This section seeks, among 14 crystals that contain manganese, a crystal whose mean nearest-neighbour distance equals 2.26 Å to within 0.03 Å, with each candidate calculated in turn using LDA as implemented in CP2K.

The search can draw on the mean atomic mass, known for every candidate and set out in the table below.

```
candidate   structure  mean atomic mass (u)
MgMn3Te4        P-4m2                 87.44
TiMnO3           Imma                 30.16
MnZnTe2            Cm                 93.88
MnGaCo2       Heusler                 60.63
MnNi2Ge       Heusler                 61.24
TiMn2        P6_3/mmc                 52.58
Mn5Si3       P6_3/mcm                 44.87
MgMn3Se4        P-4m2                 63.13
Mn2TeSe          P4mm                 79.11
MnSbTe3          C2/m                111.90
Mn2P           I4/mcm                 46.95
MnCdPI             Cm                 81.31
MnO2         P4_2/mnm                 28.98
MnZn3      Cu3Au type                 62.77
```

For crystals that contain manganese, earlier results indicate that a higher mean atomic mass mostly comes with a larger mean nearest-neighbour distance. This relation is used to direct the search.

Starting with MnZn3, the calculation gives a mean nearest-neighbour distance of 2.61 Å. The result lies above the target, so the next candidate should have a lower mean atomic mass. This is MnO2, whose mean atomic mass is 28.98 u, and it yields 1.85 Å. The last two results, joined by a straight line, point to a mean atomic mass of about 47.21 u. The search therefore continues with Mn2P, whose mean atomic mass of 46.95 u is the closest among those left, and obtains 2.24 Å. The target is met by Mn2P, whose value of 2.24 Å was reached after three runs.